**Worked problem: a target maximum atomic spin moment among crystals of the Cu3Au type**

Using WC in GPAW, candidates among 9 crystals of the Cu3Au type are calculated one by one until one has a maximum atomic spin moment within 0.1 μB of 2.8 μB.

Earlier calculations give the following values of mean nearest-neighbour distance for the candidates.

| candidate | mean nearest-neighbour distance (Å) |
|---|---|
| MnNi3 | 2.4846 |
| FeNi3 | 2.4758 |
| Ni3Pt | 2.5532 |
| MnPt3 | 2.7484 |
| MnAg3 | 2.8537 |
| Ni3Pd | 2.5433 |
| MnAu3 | 2.8779 |
| MnCu3 | 2.5802 |
| Mn3Ge | 2.5520 |

Among crystals of the Cu3Au type, a larger mean nearest-neighbour distance has mostly gone with a larger maximum atomic spin moment in earlier results, so the search uses this as a guide. Candidate one, MnNi3, has a maximum atomic spin moment of 3.0 μB. Since the value is too high, the search moves to a smaller mean nearest-neighbour distance. The choice is FeNi3 (2.4758 Å), which gives 2.8 μB. The search therefore ends here, after two runs, with the crystal that reaches 2.8 μB.